Which pressure gives Sr2HfSnO6 (C2/m) a band gap of 5.820 eV, within 0.030 eV? Runs with mBJ in VASP settle it. All geometries come from an earlier relaxation with PBEsol. Calculations can be done at 0, 4, 8 and 12 GPa and at no other setting.

At 12 GPa the result is 6.208 eV. Starting at the extreme setting left a value that is too high. Every remaining setting lies on one side. The next run uses 8 GPa and gives 6.022 eV. The last two results, joined by a straight line, hit the target at about 3.7 GPa. A run at 4 GPa, the nearest setting, gives 5.812 eV. This meets the target of 5.820 eV within the tolerance, and the search ends after three runs.